Target: an electronic permittivity of 19.329, within 0.600, from a pool of 8 crystals of space group F-43m. Each run covers one candidate, using LDA in VASP. Below, each candidate is listed with its band gap from earlier calculations.

| candidate | band gap (eV) |
|---|---|
| BaSrZrTiO6 | 2.4 |
| MgZrInIr | 0.8 |
| BaNaZrTaO6 | 2.6 |
| BaSrTiSnO6 | 3.1 |
| CaMgFeH6 | 1.5 |
| BaCaScTaO6 | 3.1 |
| BaSrZrPdO6 | 1.4 |
| MgZrAlIr | 1.0 |

Among crystals of space group F-43m, a larger band gap has mostly gone with a lower electronic permittivity in earlier results, and the search uses this as a guide.

We start with MgZrInIr, which gives 20.094. With the result too high, we turn to MgZrAlIr, which has a larger band gap (1.0 eV). Result: 19.330. Here the search ends, since this is the crystal that was looked for.